At which pressure does the volume per atom of As (Cmce) come to 21.597 Å³, within 0.050 Å³? This is answered with LDA in SIESTA. Values can be obtained at 0, 0.5, 1 and 2 GPa, but not in between.

Starting at 0 GPa, the value is 21.878 Å³. The result so far is too high. Since pressure lowers the volume per atom, the next setting is 0.5 GPa. It gives 21.610 Å³. With this, the target is reached. Two runs were needed in total.